Candidates from 11 crystals that contain nitrogen are calculated one by one with WC in GPAW until one has a minimum direct gap of 1.433 eV within 0.100 eV. Prior to these calculations, the structures were relaxed with PBEsol.

The known mean atomic mass of the candidates is as follows:

| candidate | structure | mean atomic mass (u) |
|---|---|---|
| Si2N2O | Cmc2_1 | 20.04 |
| Li3TlH8N4 | I-4 | 18.08 |
| Sr3SbN | Pm-3m | 79.73 |
| Sn3N4 | P31c | 58.88 |
| B4As2PN | P-42m | 29.76 |
| YAlN2 | C2/m | 35.98 |
| InAlN2 | I-42d | 42.45 |
| Si3Ge3N8 | Pm | 29.59 |
| MgGe2SnN4 | Cm | 43.04 |
| Ga5InN6 | Cm | 45.62 |
| AlGa5N6 | P31m | 38.30 |

Earlier results for crystals that contain nitrogen show that those with a higher mean atomic mass mostly have a smaller minimum direct gap, which guides the choice.

The search begins with Sr3SbN, with a minimum direct gap of 0.212 eV.

Too low. The next candidate has a lower mean atomic mass: Sn3N4, at 58.88 u, gives 0.297 eV.

This is too low, so a crystal with a lower mean atomic mass follows: Ga5InN6 (45.62 u), which gives 1.223 eV.

A linear estimate from the last two results places the target at a mean atomic mass of about 42.61 u. The closest remaining candidate is InAlN2, at 42.45 u, which gives 1.457 eV.

This is the crystal sought, and the search ends.